## Solving for pressure: the lattice parameter a of AlBP2 (P-4m2)

We look for the pressure that brings the lattice parameter a of AlBP2 (P-4m2) to 3.464 Å within 0.009 Å, using PBEsol in VASP. The set of possible settings consists of 0, 5, 10, 15 and 20 GPa and nothing in between.

The first run, at 5 GPa, gives 3.418 Å.

The current result is too low. We use the fact that pressure usually shortens the lattice parameters and choose 0 GPa as the next setting. This run gives 3.470 Å. That is close enough to the target 3.464 Å, and the search ends. It takes two runs in total.